Which of these 15 crystals of four elements reaches a maximum zone-centre phonon frequency without LO shift of 463 cm⁻¹ (within 20 cm⁻¹)? We check one candidate after another with PET-OMat-S calculations in UPET 0.3.1.

The table below gives the mean atomic mass of each candidate, which is known beforehand.

```
candidate,mean atomic mass (u)
In2NiCu2Pd (P-6m2),86.97
FeCo2PtB4 (Pm),51.50
TaWSi3Ge (Amm2),86.95
ZrTiInC (P-6m2),66.48
Ba2LaNbO6 (Fm-3m),60.25
InPd4Sn2Sb (I4/mmm),112.46
Hf2NbGeO8 (Amm2),54.21
KLaHf2O6 (Pmm2),63.10
Cd5HgTe4Se2 (P3m1),119.25
Zn4TeSeS2 (P3m1),66.53
Li4TaRh3O8 (R-3m),40.34
RbGaCuN2 (P-4m2),49.35
Mn3Ru3AsP2 (P-6),67.21
TiAl4Ag2Mo (P4/mmm),58.44
Hf2NiRuSi2 (R-3m),95.49
```

Earlier results for crystals of four elements show that those with a higher mean atomic mass mostly have a lower maximum zone-centre phonon frequency without LO shift. We use that to pick the next candidate.

Starting with Hf2NiRuSi2, we get 287 cm⁻¹.

The result is below the target, so we move to a lower mean atomic mass and try Mn3Ru3AsP2, at 67.21 u. It gives 393 cm⁻¹.

A linear estimate based on the last two results lands at a mean atomic mass of about 48.53 u. The nearest remaining candidate, RbGaCuN2 (49.35 u), gives 450 cm⁻¹.

This is close enough to the target of 463 cm⁻¹, so the search ends with this crystal after three runs.